The task is to identify which of 12 crystals that contain germanium has a maximum zone-centre phonon frequency without LO shift within 10 cm⁻¹ of 233 cm⁻¹, calculating the maximum zone-centre phonon frequency without LO shift with PET-OMat-S in UPET for one candidate at a time. Earlier calculations give the volume per atom of each candidate, listed below.

```
candidate,volume per atom (Å³)
Ge2TeSe (Cm),26.250
Hf2SiGeO8 (Cmm2),10.731
Si7Ge3 (I-4m2),21.317
Si5GeSn2 (Cmm2),24.238
Ge3Te2Se (C2/m),25.613
Cs2GePbCl6 (P4/mmm),34.328
In2Au3Pd2Ge3 (P2/m),19.656
Co3W3SiGe2 (P-62m),13.233
CaSiGe (R3m),23.492
PdPt3Ge4 (Pm),16.797
Fe9Pt2Ge (Cmmm),12.703
PdPt5SiGe2 (Amm2),15.473
```

Earlier results for crystals that contain germanium show that those with a larger volume per atom mostly have a lower maximum zone-centre phonon frequency without LO shift. This guides the choice of candidates. We start with In2Au3Pd2Ge3: 196 cm⁻¹. That is too low, so a crystal with a smaller volume per atom comes next: PdPt3Ge4, with a volume per atom of 16.797 Å³. It gives 237 cm⁻¹. Result: PdPt3Ge4, with 237 cm⁻¹, meets the target of 233 cm⁻¹.